I looked for the biaxial strain in its plane at which the mean nearest-neighbour distance of Pb2SeS (single layer) comes to 2.735 Å, within 0.001 Å, using PBEsol in VASP. Runs are possible only at -1.5, -0.75, 0, +0.75 and +1.5 %.

I started at 0 %, which gives 2.729 Å.

Since the result is too low and a single run shows no direction, I ran +0.75 % next. It gives 2.724 Å.

The last two runs give a linear estimate of about -0.90 %. The next run is at -0.75 %, the nearest setting, and gives 2.734 Å.

The result is within the tolerance. The search is finished after three runs.